### Dependence of the mean nearest-neighbour distance of SnO2 (rutile) on the share of Sn replaced by Ge and search for a target value

The share of Sn replaced by Ge at which the mean nearest-neighbour distance of SnO2 (rutile) reaches 2.0728 Å, within 0.0090 Å, is determined from calculations with PBEsol+D3(BJ) in SIESTA 5.4.2. Only the settings 0, 25, 50, 75 and 100 % could be sampled in the runs.

The search is started at 25 %, which yields 1.9815 Å. With the value too low and the direction of change not yet known, a second setting, 75 %, is tried. This gives 1.9183 Å. As the previous change increased the deviation from the target, the next run is carried out at 0 % on the opposite side and gives 2.0756 Å. At 0 %, the value of 2.0756 Å meets the target of 2.0728 Å, after three runs in total. By interpolating between the calculated points, a setting of about 0.7 % is estimated for a value of exactly 2.0728 Å.